This search looks for the pressure that gives LaLuRu6Si4 (P6/mmm) a lattice parameter a of 5.5561 Å, within 0.0020 Å. All runs use r2SCAN in VASP 6.6.1. The available settings are 0, 1.5, 3 and 4.5 GPa, and no others can be run.

At 3 GPa, the first calculation gives 5.5414 Å.
So far the result is too low. The physics helps here: pressure usually shortens the lattice parameters. Following that, we go to 1.5 GPa, which gives 5.5571 Å.
That lands within the tolerance, so we are done after two runs.
Interpolating between the runs, we would expect exactly 5.5561 Å at about 1.60 GPa.